# Finding the pressure that gives ZnGeAsN (P3m1) a target volume per atom

Goal: a volume per atom of 16.109 Å³ (tolerance 0.080 Å³) for ZnGeAsN (P3m1), by adjusting the pressure. Method: PBE in VASP. Calculations can be carried out at 0, 2.5, 5 and 7.5 GPa and at no other setting.

The first run, at 7.5 GPa, gave 15.972 Å³.

So far the result is too low. It is known that pressure lowers the volume per atom. On that basis I continued with 2.5 GPa, which gave 16.808 Å³.

With the target between 2.5 GPa and 7.5 GPa, the next run was at 5 GPa. The result was 16.363 Å³.

This search stops without a setting that meets the tolerance. The target of 16.109 Å³ falls between the results of the adjacent settings 5 GPa and 7.5 GPa, and neither is close enough. The best available is 7.5 GPa, which gave 15.972 Å³. A linear estimate between them places the target at about 6.6 GPa.